Which of the crystals that contain carbon has the maximum zone-centre phonon frequency without LO shift we want

The task is to find, among 10 crystals that contain carbon, a crystal with a maximum zone-centre phonon frequency without LO shift of 768.2 cm⁻¹, to within 20.0 cm⁻¹, calculating one candidate at a time with RPBE in VASP.

To start with, this is the mean nearest-neighbour distance of each candidate from earlier calculations:

\begin{tabular}{lrr}
\hline
candidate & structure & mean nearest-neighbour distance (Å) \\
\hline
VC & rock salt & 2.09 \\
VGaC2 & P6\_3mc & 1.93 \\
TaC & rock salt & 2.25 \\
SiC & zinc blende & 1.90 \\
TaGaC2 & P6\_3mc & 2.05 \\
HfTa3C4 & Pm-3m & 2.27 \\
HfC & rock salt & 2.34 \\
SnC2O6 & C222 & 1.46 \\
SnC & zinc blende & 2.22 \\
SiC3 & P-4m2 & 1.71 \\
\hline
\end{tabular}

Among earlier results for crystals that contain carbon, those with a larger mean nearest-neighbour distance mostly have a lower maximum zone-centre phonon frequency without LO shift, so that is what guides the choice here.

We start with TaC, and its maximum zone-centre phonon frequency without LO shift comes out as 527.2 cm⁻¹.

We're below the target, so we pick SiC, whose mean nearest-neighbour distance of 1.90 Å is smaller. That gives 767.6 cm⁻¹.

So the search stops here, since this crystal is the one we were after, found after two runs.